For ZnCu2SiS4 (Pmn2_1), the biaxial strain in the (001) plane giving a minimum direct gap of 1.470 eV within 0.010 eV is sought by calculation (PBEsol, VASP). Available settings for the runs: -3.6, -2.4, -1.2 and 0 %. No other values can be run.

Run 1, at 0 %, gives 1.357 eV. The starting setting was the end of the available range, and its value was too low. The search can move in one direction only. Next: -1.2 %, giving 1.434 eV. The step was in the right direction but fell short. At -2.4 % the result is 1.490 eV. The target 1.470 eV falls between the results of the neighbouring settings -2.4 % and -1.2 %. Neither is within tolerance. Best available: -2.4 %, 1.490 eV. By linear interpolation the target would be reached near -2.0 %.